The question addressed was at what strain along [001] under uniaxial stress the uniaxial stress of GeSn3Pb4 (P2) would be -0.279 GPa, with a tolerance of 0.040 GPa. It was answered by a series of PET-OMat-S calculations in UPET. The calculations were restricted to -2, -1, +1 and +2 %, and no other settings were available.

The search began at -2 %, where the result was -0.388 GPa. The current value was too low, and because more stretching needs more tensile stress, the search turned to the side this implied. At -1 % the result was -0.195 GPa. Between the neighbouring settings -2 % and -1 % the value passed the target of -0.279 GPa, yet both results remained outside the tolerance. Setting -1 % gave the closest value, -0.195 GPa, and a straight line through the two results reached the target near -1.4 %.